Which of 10 crystals of three elements has a Debye temperature of 238.18 K, within 10.00 K? We calculate the Debye temperature one candidate at a time with PET-MAD-S 1.6 in UPET.

For every candidate, the mean atomic mass is known in advance. Here they are:

| candidate | mean atomic mass (u) |
|---|---|
| Al5AgTe8 (F-43m) | 90.26 |
| Al5RuW2 (P4/mmm) | 75.46 |
| Tl2BrCl (P4/mmm) | 131.03 |
| BaClF (P4/nmm) | 63.93 |
| Al5As2P3 (R3m) | 37.77 |
| MgSn2As2 (R-3m) | 82.31 |
| HfWSi (P3m1) | 130.14 |
| Ti2MoN3 (P-3m1) | 38.95 |
| Ti4AlSi3 (I4/mmm) | 37.84 |
| PtSnTe4 (Imma) | 137.36 |

Past results for crystals of three elements point the way: a higher mean atomic mass has mostly come with a lower Debye temperature, and the choice follows from that. Our first calculation is for Tl2BrCl and gives 117.52 K. Below the target. Al5AgTe8 has a lower mean atomic mass, 90.26 u, and gives 210.85 K. The linear estimate from the last two results is a mean atomic mass of about 78.32 u. We take Al5RuW2, at 75.46 u the nearest one left, and get 414.77 K. A straight line through the last two results puts the target at a mean atomic mass of about 88.28 u. Of the candidates left, MgSn2As2 comes nearest (82.31 u), and it gives 246.82 K. This is the crystal we were looking for, so the search stops here.